At which share of Al replaced by Sc does the volume per atom of AlN (P4_2/mnm) reach 10.778 Å³, within 0.200 Å³? This is answered here by calculations with HISS in the unnamed code. For this question, results exist at 0, 25, 50, 75 and 100 % only.

Run one is made at 50 %. It gives 12.683 Å³. That lies too high. To learn which way the value moves, a second run is made at 0 %. It gives 10.651 Å³. This is close enough to 10.778 Å³ to stop, after two runs in total. Between the calculated points, an interpolation places exactly 10.778 Å³ at roughly 3.1 %.